Searching crystals of space group R32 for a target band gap

This part of the data set looks for a crystal among 9 crystals of space group R32 whose band gap is 0.6 eV, to within 0.1 eV. Candidates are calculated one after the other with PBE in the unnamed plane-wave code. Earlier calculations give the volume per atom of each candidate, and these values are listed in the following table.

| candidate | volume per atom (Å³) |
|---|---|
| NaLiTa2O6 | 11.575 |
| Zr3Mn3Bi2 | 19.874 |
| ScGaO3 | 11.000 |
| KLiTa2O6 | 12.335 |
| RbLiTa2O6 | 12.784 |
| Zr3Te2S | 22.230 |
| HfTi2PbO6 | 12.100 |
| Sc4Se3O3 | 17.424 |
| SrZrTi2O6 | 11.939 |

Since earlier results for crystals of space group R32 show that those with a larger volume per atom mostly have a smaller band gap, the volume per atom served as a guide in choosing the next candidate.

1. Calculating NaLiTa2O6 first yields a band gap of 3.0 eV.
2. That result is too high, so the next candidate is a crystal with a larger volume per atom: Sc4Se3O3, whose volume per atom is 17.424 Å³. It gives 0.6 eV.

This crystal is the one that was looked for, and the search stopped here.